Which of 13 crystals that contain lutetium had a band gap of 2.99 eV, within 0.20 eV? The band gap was calculated for one candidate at a time with PBE in CP2K. The table gives the mean atomic mass of each candidate, known in advance.

| candidate | structure | mean atomic mass (u) |
|---|---|---|
| LuRu2Si2 | I4/mmm | 87 |
| LuScAl2O6 | R32 | 37 |
| KLuF4 | R-3m | 48 |
| LuCo3P2 | P6/mmm | 69 |
| LuTiClO3 | C2/m | 51 |
| LaLuO3 | P2_1/m | 72 |
| LaLuAl2O6 | P-3m1 | 46 |
| Lu3GaO6 | R3 | 69 |
| LuAlBi2O6 | R3 | 72 |
| LuCu2Si2 | I4/mmm | 72 |
| LuRh3B | Pm-3m | 99 |
| K2LaLuS4 | C2/m | 65 |
| LuTaO4 | I4_1/amd | 70 |

Earlier results for crystals that contain lutetium showed that those with a higher mean atomic mass mostly had a smaller band gap, and this guided the choice. The calculation for LuScAl2O6, the first candidate, gave 4.03 eV. Too high, and the search moved to a higher mean atomic mass, choosing LaLuAl2O6 (46 u), which gave 3.19 eV. This was the crystal in question, since its value lay within the tolerance of the target.